**Adjusting biaxial strain in the (0001) plane to reach a target band gap for MgO (R-3m)**

Which biaxial strain in the (0001) plane gives MgO (R-3m) a band gap of 3.73 eV, within 0.02 eV? Each run is a PBEsol calculation in Quantum ESPRESSO. Only the settings 0, +0.5, +1 and +1.5 % are open for runs.

The first run, at 0 %, gives 4.06 eV. The first run used a setting at one end of the available range, and its value came out too high. Only settings on one side remain, so the next run uses +1 %. It gives 3.83 eV. On a straight line through the last two runs, the target falls at about +1.43 %. The run at +1.5 %, closest to that, gives 3.72 eV. That lies close enough to the target of 3.73 eV, and the search stops here after three runs.